We determine the pressure at which the lattice parameter a of InGeSbTe4 (I-4m2) reaches 5.8485 Å within 0.0100 Å, using MACE-MPA-0 calculations in MACE 0.3.16. Calculations are available only at the following settings: 0, 2, 4, 6 and 8 GPa.

The first run, at 0 GPa, gives 6.0967 Å.
The result so far is too high. Given that pressure usually shortens the lattice parameters, 4 GPa is chosen next and yields 5.9376 Å.
The linear estimate is 6.2 GPa. The nearest setting, 6 GPa, is calculated next and gives 5.8787 Å.
Proceeding in the same direction to 8 GPa gives 5.8288 Å.
No setting meets the tolerance. The target of 5.8485 Å lies between the results for 6 GPa and 8 GPa, which are neighbouring settings, but neither result is close enough. The closest is 8 GPa, at 5.8288 Å. Linear interpolation between the two places the target at about 7.2 GPa.